Selecting one of the crystals that contain zirconium by its band gap

Calculations with HSE06+D3 in VASP were made one candidate at a time to find which of 9 crystals that contain zirconium had a band gap of 1.02 eV, with a tolerance of 0.10 eV. Already known for all candidates was the mean atomic mass, as shown in the following table.

| candidate | structure | mean atomic mass (u) |
|---|---|---|
| ZrWMoO8 | P3m1 | 45.4 |
| ZrSn3Se8 | P2/m | 89.9 |
| Zr3Se5S | R3 | 77.8 |
| Zr2SeS3 | P-3m1 | 59.6 |
| ZrSe3 | P2_1/m | 82.0 |
| ZrTiS6 | Pm | 41.4 |
| ZrCu2Cl6 | R-3 | 47.9 |
| ZrSe2 | CdI2 type | 83.1 |
| ZrMo2O8 | P-3m1 | 37.4 |

Earlier results for crystals that contain zirconium had shown that those with a higher mean atomic mass mostly had a smaller band gap, and this guided the choice.

For Zr3Se5S, the first candidate, the band gap was 1.13 eV. As the value was above the target, ZrSe3 was calculated next, having a higher mean atomic mass, 82.0 u. It gave 1.18 eV. With ZrSe3, the search moved away from the target, contrary to the rule of thumb. The mean atomic mass clearly did not account for everything, and the search continued. Since the result was too high, the search moved to ZrSe2, a crystal with a higher mean atomic mass of 83.1 u. Its value was 1.01 eV. This crystal was therefore the one sought, and the search ended after three runs.